This work finds, by PBEsol calculations with CP2K, the biaxial strain in the (001) plane for which the in-plane stress of ZrTaCo4Si4 (Cmmm) equals 7.40 GPa to within 0.70 GPa. Runs are available at -1.6, -0.8, +0.8 and +1.6 % and at no intermediate values.

We start at −1.6 % and obtain −7.83 GPa. Physical reasoning sets the next step: more stretching needs more tensile stress. As the value is too low, the search continues at +0.8 % and obtains 3.58 GPa.

Linear estimation from the last two points suggests about +1.60 %, so +1.6 % is run next, yielding 6.92 GPa. The result agrees with the target of 7.40 GPa within the tolerance, and the search is complete.